Screening films with (111) faces that contain indium by work function

Among 14 films with (111) faces that contain indium, we look for one with a work function of 3.87 eV, to within 0.04 eV. Each candidate is calculated in turn, with PBEsol in VASP. From earlier calculations we already know the mean nearest-neighbour distance of each candidate:

| candidate | crystal structure | film | mean nearest-neighbour distance (Å) |
|---|---|---|---|
| InPt3(111) | Cu3Au type | 4.6 Å | 2.7389 |
| InAg3(111) | Cu3Au type | 9.6 Å | 2.9012 |
| Sc5Ga6In9(111) | – | 13 Å, Ga at the surface | 3.0220 |
| In4Au3Sn2(111) | – | 11 Å, Sn at the surface | 2.8329 |
| LaInPb2(111) | – | 8 Å, Pb at the surface | 3.2858 |
| Mg6Sc5In9(111) | – | 13 Å, Mg at the surface | 3.0567 |
| Sc3In(111) | – | 8 Å, In at the surface | 3.1163 |
| LuIn3(111) | Cu3Au type | 10.4 Å | 3.1405 |
| Ga4In2Au3(111) | – | 10 Å, In at the surface | 2.6612 |
| In4Au3Si2(111) | – | 11 Å, Si at the surface | 2.7877 |
| Sc9InCd2(111) | – | 8 Å, Cd at the surface | 3.0867 |
| In(111) | bcc | 10.7 Å | 3.0815 |
| In3W(111) | – | 9 Å, W at the surface | 2.8180 |
| LaInCd2(111) | – | 8 Å, Cd at the surface | 3.1607 |

Earlier results give a guide for films with (111) faces that contain indium: when the mean nearest-neighbour distance is larger, the work function is mostly smaller.

Our first calculation, for LaInCd2(111), gives 3.22 eV. Too low, so we move to a smaller mean nearest-neighbour distance and try InAg3(111) (2.9012 Å), which gives 4.55 eV. By a linear estimate, the target should sit at a mean nearest-neighbour distance near 3.0339 Å. So we try Sc5Ga6In9(111), whose mean nearest-neighbour distance of 3.0220 Å is closest, and obtain 4.08 eV. Drawing a straight line through the two latest results, we expect the target near a mean nearest-neighbour distance of 3.0760 Å. We take In(111) (3.0815 Å) and get 3.85 eV. This is the crystal we were looking for, found after four runs.